## Which biaxial strain in the (0001) plane brings Mg2Cd3Te5 (R3m) to the wanted minimum direct gap?

We calculate the minimum direct gap of Mg2Cd3Te5 (R3m) with LAK in VASP at several values of the biaxial strain in the (0001) plane, and stop when it reaches 1.65 eV within 0.01 eV. We relax the crystal structures with r2SCAN before these calculations. We restrict the search to 0, +0.8, +1.6 and +2.4 %, since the setup allows runs at these settings only.

Our first run uses 0 % and returns 1.77 eV. At the outermost setting the first run gives a value that is too high. The remaining candidates all lie on one side, and the next run, with +0.8 %, gives 1.76 eV. The change goes the right way but does not reach the target yet. A run further on, at +1.6 %, gives 1.73 eV. We keep the direction and extend the step to +2.4 %. The result is 1.64 eV. This is within the tolerance, so the search ends. An interpolation between the runs puts the exact value of 1.65 eV at about +2.311 %.